Finding the biaxial strain in the (001) plane that gives TiSi2 (Fddd) a chosen volume per atom

Using MACE-MPA-0 in MACE, we look for the biaxial strain in the (001) plane that brings the volume per atom of TiSi2 (Fddd) to 14.09 Å³, within 0.04 Å³. We treat the settings as a discrete list: -2, -1, 0, +1 and +2 %. A run at any value outside this list is not possible.

Our first setting is −1 %. It gives 13.77 Å³. The last value is too low, and stretching a crystal usually gives it more volume. So we step to +1 %, where the calculation returns 14.22 Å³. The last two runs, joined by a straight line, put the target at about +0.4 %. We take 0 % as the nearest setting and find 14.00 Å³. Settings 0 % and +1 % are neighbours, and their results bracket 14.09 Å³. Neither result is close enough. We report 0 % as the closest, at 14.00 Å³, and a linear interpolation puts the target near +0.4 %.